Our question concerns Nb (bcc): which share of Nb replaced by Ta yields a bulk modulus of 176.23 GPa within 1.00 GPa? We proceed by running PBE calculations in VASP 6.6.1. Calculations are available only at 0, 25, 50, 75 and 100 %, so the answer has to be one of these settings.

A first calculation at 0 % yields 171.07 GPa.

Too low at the outermost setting: the remaining candidates all lie on one side. Moving to 25 %, we obtain 176.93 GPa.

The result is therefore acceptable and no further runs are needed.

For the record, interpolating between the runs gives about 22.0 % as the setting for exactly 176.23 GPa.